### CaLi2SiO4 (I-42m): setting the band gap by pressure

The task is to find the pressure at which the band gap of CaLi2SiO4 (I-42m) reaches 5.673 eV, within 0.030 eV. We answer this with PBE calculations in SIESTA. All structures used here were first relaxed with PBEsol. Runs can only be done at the following settings: 0, 2.5, 5, 7.5 and 10 GPa.

The first setting is 7.5 GPa, which gives 5.970 eV. Too high so far. To see which way the value moves, we try 10 GPa and get 6.104 eV.

A straight line through the last two runs reaches the target at about 2.0 GPa. The nearest setting available is 2.5 GPa, which gives 5.677 eV. The result lies within the tolerance, which completes the search.